To find the strain along [001] under uniaxial stress that gives VCu3S4 (P-43m) a density of 4.200 g/cm³ within 0.007 g/cm³, I ran a series of LDA calculations with GPAW. I could run the calculations only at the following settings: 0, +1.2, +2.4 and +3.6 %.

My first calculation was made at 0 % and gave 4.249 g/cm³. It is known that stretching a crystal usually lowers its density. Because the current value was too high, this pointed to +2.4 % as the next setting, and the run there gave 4.183 g/cm³. Because the target lies between the results for 0 % and +2.4 %, the next setting was +1.2 %, giving 4.216 g/cm³. The search ended without a match. The target of 4.200 g/cm³ falls between the results for the neighbouring settings +1.2 % and +2.4 %, but both lie outside the tolerance. I report +1.2 % as the closest, at 4.216 g/cm³, and linear interpolation places the target near +1.8 %.